At which biaxial strain in the (111) plane does the density of CdTe (zinc blende) come to 5.856 g/cm³, within 0.010 g/cm³? This was determined from PBEsol calculations performed in SIESTA 5.4.2. Runs are available at -2, -1, 0, +1 and +2 % and at no other settings.

The search started at +2 %, where the value obtained was 5.665 g/cm³. The next setting, 0 %, was selected on physical grounds: the value so far was too low, and stretching a crystal usually lowers its density. This run gave 5.789 g/cm³. A straight line through the last two points reaches the target at about -1.1 %. The nearest available setting is -1 %, which gave 5.853 g/cm³. With this value inside the tolerance, the search was concluded.